## Target density: a search among crystals that contain palladium

The question is which of 13 crystals that contain palladium has a density of 7.35 g/cm³, within 0.20 g/cm³. We calculate the density one candidate at a time with MS2 in GPAW 26.7.0.

Each candidate's mean atomic mass is known beforehand and is listed here.

```
candidate,structure,mean atomic mass (u)
LiGa2Pd,Heusler,63
LiZrAlPd,F-43m,58
Zn2Cu3Pd,P-3m1,71
ScAlPd2,Heusler,71
LiHfAlPd,F-43m,80
PdTe,NiAs type,117
AgPd,WC type,107
Li2GaPd,F-43m,48
LiGa6Pd,P4/mmm,66
TiNb2PdSi4,Pm,57
AlPd,CsCl type,67
MnPd,CsCl type,81
CdPd,CsCl type,109
```

Within crystals that contain palladium, the density is mostly higher when the mean atomic mass is higher, based on earlier results. We lean on that here.

For the first candidate, TiNb2PdSi4, the density is 6.25 g/cm³.

Since the value is too low, we try ScAlPd2, which has a higher mean atomic mass of 71 u. Result: 7.43 g/cm³.

This crystal fits the requirement, which wraps up the search after two runs.